### Finding the biaxial strain in the plane normal to [111] that gives CsPbBr3 (cubic perovskite) a chosen band gap

We want to know at which biaxial strain in the plane normal to [111] the band gap of CsPbBr3 (cubic perovskite) comes to 1.15 eV, allowing a deviation of 0.01 eV. Calculations with LDA in the unnamed plane-wave code give the answer. The runs can only be made at the following settings: 0, +0.5, +1, +1.5 and +2.5 %.

The search begins with a run at 0 %, which gives 1.17 eV. The first run was made at an extreme setting, and the result was above the target. This leaves settings on one side only. We therefore try +0.5 % next and obtain 1.15 eV. This is within the tolerance, so the search ends after two runs.